# Finding the share of Al replaced by Cu that gives Al (fcc) a chosen shear modulus

The goal here is to find the share of Al replaced by Cu at which Al (fcc) has a shear modulus of 53 GPa, within 1 GPa. We answer this with PBEsol, using VASP. The runs can only be made at the following settings: 0, 25, 75 and 100 %.

At 25 %, the first run gives a value of 40 GPa. That is too low. To find out which way to move, a second run at 0 % is needed. It gives 30 GPa.

The last two runs define a straight line, which crosses the target at about 58 %. At 75 %, the nearest available setting, the result is 54 GPa. This is within the tolerance, so the search ends after three runs.